This search goes through 8 crystals with the rock-salt structure to find one with an elastic constant C11 of 196.12 GPa, within 5.00 GPa. The elastic constant C11 is calculated for one candidate at a time, using r2SCAN+D3(BJ) in VASP 6.6.1.

Here is the mean nearest-neighbour distance of each candidate, taken from earlier calculations.

| candidate | mean nearest-neighbour distance (Å) |
|---|---|
| SnSb | 3.048 |
| CaO | 2.394 |
| SrS | 3.007 |
| SrTe | 3.334 |
| SrSe | 3.120 |
| MgO | 2.087 |
| SrO | 2.575 |
| SnAs | 2.854 |

Earlier results for crystals with the rock-salt structure show that those with a larger mean nearest-neighbour distance mostly have a lower elastic constant C11. We use that to pick the next candidate.

We start with SrSe, which gives 110.71 GPa. Too low, so the next candidate should have a smaller mean nearest-neighbour distance. We take SnAs (2.854 Å) and get 172.35 GPa. Since that falls short, we go for a smaller mean nearest-neighbour distance. SrO, with a mean nearest-neighbour distance of 2.575 Å, gives 194.04 GPa. So this crystal matches within the tolerance, and the search stops here.